At which biaxial strain in the (0001) plane does the in-plane stress of Cd2AsCl (P3m1) come to 1.628 GPa, within 0.200 GPa? The search answers this with PBE calculations in VASP 6.6.1. Calculations are available only at -2.4, -1.2, +1.2 and +2.4 %.

The starting point is -1.2 %. There the value is -0.942 GPa. A result that is too low calls for a change of setting. The change is chosen because more stretching needs more tensile stress. +2.4 % is taken next. It yields 1.647 GPa. This is within the tolerance. The search ends here. By interpolation, the setting for exactly 1.628 GPa is about +2.37 %.